**Dependence of the lattice parameter a of NbN (NiAs type) on the share of N replaced by C**

To find the share of N replaced by C for which the lattice parameter a of NbN (NiAs type) is 2.9844 Å (within 0.0060 Å), I ran a series of PBE calculations in VASP. Only 0, 12.5, 50, 87.5 and 100 % can be used as settings.

The first run, at 100 %, gives 3.1134 Å. First run: an extreme setting, and the value is too high. There is nothing further out in that direction, so the search moves the other way. 87.5 % gives 3.0985 Å. That moved the result toward the target without reaching it, so the next run was further along, at 50 %. It yields 3.0383 Å.

A straight line through the last two runs reaches the target at about 16 %. The nearest available setting is 12.5 %, which gives 2.9970 Å. Drawing a straight line through the two most recent results puts the target at roughly 1 %. The nearest setting I can use is 0 %. It gives 2.9828 Å. That is close enough to the target of 2.9844 Å, and no further runs were needed.